The question here is the pressure at which In2Ge2O7 (C2/m) attains a volume per atom of 12.320 Å³, within 0.090 Å³, and it is answered by calculations with PBEsol in VASP. Runs could be performed at 0, 5, 10 and 15 GPa and at no other settings.

A first calculation at 10 GPa gives 12.145 Å³. Here the value was too low, and pressure lowers the volume per atom. The next setting chosen on that basis was 0 GPa, giving 13.021 Å³. With the target bracketed by the runs at 0 GPa and 10 GPa, the next choice is 5 GPa. It gives 12.575 Å³. For the neighbouring settings 5 GPa and 10 GPa, the results fall on either side of 12.320 Å³ and both lie outside the tolerance. 10 GPa is the closer, with 12.145 Å³. A straight line between the two results meets the target at about 8.0 GPa.

Listed below, in order of execution, are all the runs discussed so far.

```
pressure (GPa)  volume per atom (Å³)
10                            12.145
0                             13.021
5                             12.575
```